Finding the share of Te replaced by Se that gives TeO3 (Pnma) a target density

Goal: a density of 6.08 g/cm³ (tolerance 0.05 g/cm³) for TeO3 (Pnma), by adjusting the share of Te replaced by Se. Method: MACE-MPA-0+D3(BJ) in MACE. My runs are restricted to a fixed set of settings, namely 0, 25, 50, 75 and 100 %.

At 75 %, the first result was 5.32 g/cm³. With the value too low and only one run done, I chose 100 % as a probe. It gave 5.06 g/cm³. From a straight line through the last two runs I expected the target near 2 %. The run at 0 %, the nearest setting, gave 6.06 g/cm³. The result lies within the tolerance of the target, so no further runs are needed.